## Search for a target formation energy among crystals that contain zirconium

Calculations with LDA in SIESTA 5.4.2, made for one candidate at a time, are used to identify which of 13 crystals that contain zirconium has a formation energy of −1.2287 eV/atom, within 0.1000 eV/atom.

The following table lists the mean nearest-neighbour distance of each candidate, known from earlier calculations.

<table>
<tr><th>candidate</th><th>mean nearest-neighbour distance (Å)</th></tr>
<tr><td>Zr2AlIn2CdNi4 (Amm2)</td><td>2.5374</td></tr>
<tr><td>Zr2Si3GeN8 (C2/m)</td><td>1.8716</td></tr>
<tr><td>ZrHfSi2O8 (I-4m2)</td><td>1.7008</td></tr>
<tr><td>ZrWN (P3m1)</td><td>2.1462</td></tr>
<tr><td>ZrSnSe4 (Cmmm)</td><td>2.6379</td></tr>
<tr><td>ZrTiTe2Se2 (Pm)</td><td>2.6380</td></tr>
<tr><td>Zr3GeO8 (Amm2)</td><td>1.9688</td></tr>
<tr><td>ZrSi (Cmmm)</td><td>2.7185</td></tr>
<tr><td>ZrW2S6 (P3m1)</td><td>2.4413</td></tr>
<tr><td>Zr2Hf2C3N (R3m)</td><td>2.2689</td></tr>
<tr><td>ZrInN2 (P4/mmm)</td><td>2.2907</td></tr>
<tr><td>ZrPt3Te3Se5 (P3m1)</td><td>2.6241</td></tr>
<tr><td>Zr2Mn3Fe3N2 (P-4m2)</td><td>2.0440</td></tr>
</table>

Among crystals that contain zirconium, a larger mean nearest-neighbour distance has mostly gone with a higher formation energy in earlier results. The choice of candidate follows this.

1. For the first candidate, ZrHfSi2O8, the formation energy comes out as −3.6091 eV/atom.
2. This is too low, so a crystal with a larger mean nearest-neighbour distance comes next: ZrW2S6, whose mean nearest-neighbour distance is 2.4413 Å. It gives −1.2837 eV/atom.

That crystal meets the target of −1.2287 eV/atom, and the search stops here.